## How the pressure was adjusted to set the volume per atom of H3C4S3N (P2_1/c)

In this example we wanted to know at which pressure the volume per atom of H3C4S3N (P2_1/c) reached 12.5 Å³, within 0.1 Å³. We answered this with r2SCAN+D3(BJ) calculations in the unnamed plane-wave code. We restricted ourselves to 0, 0.5, 1 and 2 GPa, because no calculations could be carried out at any other setting.

Our first run was at 0.5 GPa. It gave 12.9 Å³.

We were too high at this stage. Since pressure lowers the volume per atom, we moved to 1 GPa, on the side that should correct this. That run gave 12.5 Å³. Since this was close enough to the target of 12.5 Å³, no further runs were needed.